Finding the biaxial strain in the (010) plane that gives Al5InAs4P2 (Pmm2) a set density

At which biaxial strain in the (010) plane does Al5InAs4P2 (Pmm2) reach a density of 3.849 g/cm³, within 0.010 g/cm³? GFN1-xTB calculations in tblite 0.8.0 answer this. Runs can be made at -2.4, -1.2, 0, +1.2 and +2.4 % only.

Start at 0 %, which gives 3.805 g/cm³. The value is too low. Since stretching a crystal usually lowers its density, the next setting is -2.4 %, which gives 3.904 g/cm³. The last two runs, joined by a straight line, point to about -1.1 %. At -1.2 %, the closest available, the result is 3.855 g/cm³. The target of 3.849 g/cm³ is met within the tolerance, and the search stops here.